Identifying a crystal with a specified maximum atomic spin moment among crystals that contain selenium

Among 8 crystals that contain selenium, one with a maximum atomic spin moment of 1.89 μB within 0.10 μB is sought. Each candidate is calculated separately using PBEsol in SIESTA. Structural relaxation had been carried out beforehand with PBE. The following table gives the density of states near the Fermi level of every candidate. These values come from earlier calculations.

| candidate | DOS within 0.2 eV of the Fermi level (states/eV per atom) |
|---|---|
| MnGaCu2Se4 (I-4) | 0.3 |
| FeCuSeO (P3m1) | 0.6 |
| TaVSe5 (I4mm) | 0.6 |
| MnNiTeSe (P3m1) | 0.5 |
| BaV2PbSe6 (P-6m2) | 0.8 |
| ZnCd2NiSe4 (Pm) | 0.4 |
| CrSe (NiAs type) | 0.5 |
| V2SeS (P-6m2) | 0.7 |

The choice was guided by earlier results for crystals that contain selenium, in which a higher density of states near the Fermi level mostly comes with a smaller maximum atomic spin moment.

1. For the first candidate, FeCuSeO, the result is 3.61 μB.
2. The result is too high, so a crystal with a higher density of states near the Fermi level is chosen next: BaV2PbSe6, with 0.8 states/eV per atom. It gives 1.09 μB.
3. From the last two results, a linear estimate gives roughly 0.7 states/eV per atom for the density of states near the Fermi level. The candidate left that comes nearest is V2SeS (0.7 states/eV per atom). It gives 1.93 μB.

The search ends here, as this crystal fits the target. In total, three runs were made.